Search over pressure for LaAsO4 (I4_1/amd). Target birefringence: 0.0708 within 0.0010. Each run is an LDA calculation in VASP. The choice is limited to 0, 4, 8, 12 and 16 GPa. Runs at other settings are not possible.

First setting 0 GPa. The value comes out as 0.1032. Run one was at an extreme setting. The value was above the target. Only one direction is left to search. 8 GPa was tried next. Result: 0.0814. The last two points on a straight line give about 11.9 GPa for the target. The run goes to 12 GPa, the nearest option, and gives 0.0736. The value moved toward the target but did not reach it. 16 GPa, further on, gives 0.0666. 12 GPa and 16 GPa are adjacent settings. Their results bracket the target of 0.0708. Neither lies within the tolerance. The nearer one is 12 GPa, giving 0.0736. The target would be reached at about 13.6 GPa on a straight line between them.